The question is which of 10 crystals of space group C2/m that contain cobalt has a density of states near the Fermi level of 0.56 states/eV per atom, within 0.03 states/eV per atom. I calculated the density of states near the Fermi level for one candidate at a time, with LDA in SIESTA 5.4.2. The structures were not relaxed with the method used here. That step was done with PBEsol. Each candidate's mean atomic mass is already available. I list them below.

```
candidate  mean atomic mass (u)
CoRu3                        91
Co2Rh                        74
CoIr2Ru3                    124
FeCo2Pd2                     77
CrCo2CuO4                    37
CoNi2Cu                      60
Co5Si3Ge2                    52
MnCoGe2                      65
CoRh                         81
Al4Co3                       41
```

For crystals of space group C2/m that contain cobalt, earlier results link the two properties. Those with a higher mean atomic mass mostly have a higher density of states near the Fermi level. I picked candidates on that basis.

The search began with CoRh. That gives 1.44 states/eV per atom. The value is too high. Next came Al4Co3, with a lower mean atomic mass of 41 u. That gives 0.57 states/eV per atom. This is the one. The search among the crystals stops here.